### Finding a target work function among films that contain germanium

The question is which of 13 films that contain germanium has a work function of 4.36 eV, within 0.05 eV. The work function is calculated for one candidate at a time with PBE in VASP.

The mean nearest-neighbour distance of each candidate, known from earlier calculations, is listed in the table below.

| candidate | crystal structure | film | mean nearest-neighbour distance (Å) |
|---|---|---|---|
| TiSiGe(110) | F222 | 4.3 Å | 2.518 |
| Ni2Ge(10-10) | P6_3/mmc | 3.5 Å | 2.364 |
| FeGe(10-10) | P6/mmm | 5.7 Å | 2.421 |
| ZnAuGe2(010) | Pmn2_1 | 13.0 Å | 2.645 |
| Pd2SiGe(100) | Pmn2_1 | 7.0 Å | 2.434 |
| HfVGe(001) | I4/mmm | 14.4 Å | 2.651 |
| NiPtGe2(010) | P2_1/m | 5.5 Å | 2.385 |
| LaCo2SiGe(100) | I4mm | 6.0 Å | 2.391 |
| Si2GeC(11-20) | R3m | 6.8 Å | 2.008 |
| NiPdSiGe(010) | Pmn2_1 | 17.2 Å | 2.387 |
| Co2NiSiGe(11-20) | P-6m2 | 3.8 Å | 2.297 |
| HfNi4Si2Ge(001) | – | 12 Å, Hf at the surface | 2.329 |
| TiPtSiGe(100) | Pmn2_1 | 5.5 Å | 2.492 |

Earlier results for films that contain germanium show that those with a larger mean nearest-neighbour distance mostly have a smaller work function. This was used to guide the choice of candidates.

A first calculation for NiPtGe2(010) yields 4.62 eV. With the result above the target, TiPtSiGe(100) is calculated next, as its mean nearest-neighbour distance of 2.492 Å is larger. This yields 4.36 eV. This crystal matches the target of 4.36 eV within the tolerance and is taken as the result of the search.